## Finding the biaxial strain in the (110) plane for a set strain normal to the plane in ScNbSn4 (I422)

The task is to find the biaxial strain in the (110) plane that brings the strain normal to the plane of ScNbSn4 (I422) to 0.437 %, within 0.100 %. Each run uses PBEsol in VASP 6.6.1. Runs are possible at -1.5, -0.75, +0.75 and +1.5 % only.

Starting at +0.75 %, the calculation gives −0.499 %.

The value so far is too low. Since a crystal that is stretched in a plane usually gets thinner across it, the search moves to −0.75 %, which gives 0.491 %. This meets the target of 0.437 % within the tolerance, so no further run follows.